### Adjusting pressure to set the mean nearest-neighbour distance of Nb4MoN5 (R-3m)

Calculations with r2SCAN in the unnamed plane-wave code were used to find the pressure at which the mean nearest-neighbour distance of Nb4MoN5 (R-3m) came to 2.1704 Å, to within 0.0020 Å. Runs were available for 0, 5, 10 and 20 GPa, and only for these.

At 0 GPa, the starting point, the result was 2.1907 Å. It is known that pressure usually brings the atoms closer together. With the value too high, 5 GPa was chosen next and gave 2.1801 Å. A straight line through the last two runs reached the target at about 9.6 GPa. The nearest available setting was 10 GPa, which gave 2.1702 Å. Since this met the target within the tolerance, the search was complete after three runs.

All runs are collected in the table below, in the sequence in which they were performed.

| pressure (GPa) | mean nearest-neighbour distance (Å) |
|---|---|
| 0 | 2.1907 |
| 5 | 2.1801 |
| 10 | 2.1702 |